Which biaxial strain in the (0001) plane puts the mean nearest-neighbour distance of Li2TaNbO6 (R-3) at 2.0037 Å, within 0.0009 Å? Calculations with SevenNet-l3i5 in SevenNet settle it. Runs are only available at -0.8, 0, +0.8 and +1.6 %.

I started at +1.6 % and got 2.0213 Å. So far the result is too high. Because stretching a crystal usually moves its atoms apart, the setting moves to 0 %, which gives 2.0090 Å. The last two runs, joined by a straight line, put the target near −0.69 %. The closest available, −0.8 %, gives 2.0033 Å. That is within the tolerance, so the search stops here.